Among 11 crystals of space group Cm, we look for a minimum direct gap of 2.687 eV, within 0.080 eV. Calculations with HSE06 in VASP 6.6.1 test the candidates one after another. The structures were relaxed beforehand with PBE, a different method. We already have the mean atomic mass for all candidates:

```
candidate    mean atomic mass (u)
Ga3SbAsP                     72.8
Si6Ge5Sn                     54.2
ScSb3Te3Se3                 103.0
Al4InAs2P3                   46.6
Ga2AsP                       61.3
Mg2ZnCdO4                    36.3
Al2AsP                       40.0
In2AsP                       83.9
Sc2AlGaN4                    30.3
SnPbTeS                     121.4
ScAlGaInO6                   35.2
```

For crystals of space group Cm, earlier results help. When the mean atomic mass is higher, the minimum direct gap is mostly smaller. The choice follows this trend. The first candidate is Al2AsP. Its minimum direct gap comes out at 2.226 eV. This falls short. A lower mean atomic mass should help, so Sc2AlGaN4 is tried. Its mean atomic mass is 30.3 u, its result 2.681 eV. Close enough. This is the crystal with a result near 2.687 eV, and no more candidates are needed.